Our task is to find the pressure at which GeSn2N4 (I-42d) has a lattice parameter a of 7.42 Å, within 0.01 Å. Calculations with PET-OMat-S, run in UPET, will answer it. We can carry out runs at 0, 4, 8 and 16 GPa and at no other settings.

Starting at 16 GPa, we find 7.13 Å.

So far the value is too low. Physics gives a clear hint here: pressure usually shortens the lattice parameters. Following that hint, we move to 4 GPa and obtain 7.30 Å.

Drawing a straight line through the last two results, we expect the target at roughly -4.5 GPa. We run at 0 GPa, the closest available setting, and obtain 7.42 Å.

This result lies within the tolerance, which completes the search.